At which biaxial strain in the (0001) plane does the maximum atomic spin moment of BiFeO3 (R3c) reach 2.79 μB, to within 0.01 μB? We answer this with PBEsol calculations in VASP 6.6.1. The set of possible settings is limited to -1, -0.5, 0, +0.5 and +1 %.

Our first run is at +0.5 %. It yields 2.83 μB. This is too high, and one run does not tell us which way to go. A second run at 0 % gives 2.79 μB. This meets the target of 2.79 μB within the tolerance, so no further runs are needed. In total the search took two runs.